# Transverse speed of sound of crystals of two elements and selection of a candidate

This search concerns 9 crystals of two elements, of which one with a transverse speed of sound within 0.10 km/s of 3.49 km/s is to be found. Each candidate is evaluated separately in GPAW 26.7.0 with PBEsol+D3.

The volume per atom of each candidate is known from earlier calculations and is listed below.

```
candidate    structure  volume per atom (Å³)
BaS          rock salt                 31.44
BeSe       zinc blende                 16.65
GaP        zinc blende                 20.31
BeSe         rock salt                 14.21
GeC        zinc blende                 11.92
SnC        zinc blende                 15.71
InN        zinc blende                 15.24
SiC        zinc blende                 10.32
GaAs       zinc blende                 22.64
```

In earlier results for crystals of two elements, the volume per atom and the transverse speed of sound mostly move in opposite directions: a larger volume per atom goes with a lower transverse speed of sound. This trend is used in selecting the next candidate.

SiC was calculated first and yielded 7.63 km/s. As the last result is too high, GaAs, with a larger volume per atom (22.64 Å³), was calculated next and gave 2.81 km/s. Joining the last two results by a straight line, the target corresponds to a volume per atom of approximately 20.90 Å³. The calculation for GaP, the nearest remaining candidate at 20.31 Å³, gave 3.49 km/s. This is within the tolerance of the target, so this crystal is the one sought, and the search was ended after three runs.